Among 13 films that contain lithium, a crystal with a minimum direct gap of 3.354 eV, within 0.200 eV, is sought. Each candidate is calculated in turn with PBEsol using VASP 6.6.1.

For each candidate, the mean nearest-neighbour distance from previous calculations is given in the table below.

| candidate | crystal structure | film | mean nearest-neighbour distance (Å) |
|---|---|---|---|
| LiScS2(11-20) | P-6m2 | 17.4 Å | 2.47 |
| LiInS2(11-20) | – | 8 Å, S at the surface | 2.45 |
| Li2GeO3(110) | Cmc2_1 | 4.8 Å | 1.77 |
| Li2O(111) | antifluorite | 10.6 Å | 1.98 |
| LiSbBr2F2(100) | Pmn2_1 | 3.9 Å | 2.15 |
| Li2Te(110) | antifluorite | 11.5 Å | 2.75 |
| LiF(001) | – | 10 Å, Li at the surface | 1.99 |
| Li2TiO3(010) | C2/c | 4.3 Å | 1.90 |
| Li9BiSb2(001) | Immm | 13.9 Å | 2.75 |
| Li2S(110) | antifluorite | 12.0 Å | 2.41 |
| LiCl(110) | rock salt | 7.2 Å | 2.36 |
| NaLiSb2Se4(010) | Cm | 5.7 Å | 2.60 |
| Na3LiO2(111) | – | 13 Å, Li at the surface | 2.37 |

As a guide, earlier data on films that contain lithium show that the minimum direct gap is mostly smaller for those whose mean nearest-neighbour distance is larger.

The search starts with LiInS2(11-20), which gives 2.522 eV. Too low. Moving to a smaller mean nearest-neighbour distance, the next candidate is LiCl(110) (2.36 Å), with a result of 5.170 eV. Drawing a straight line through the two latest results gives a mean nearest-neighbour distance of roughly 2.42 Å. Among the candidates left, Li2S(110) (2.41 Å) is closest and gives 3.470 eV. This lies inside the tolerance, which identifies this crystal as the one sought.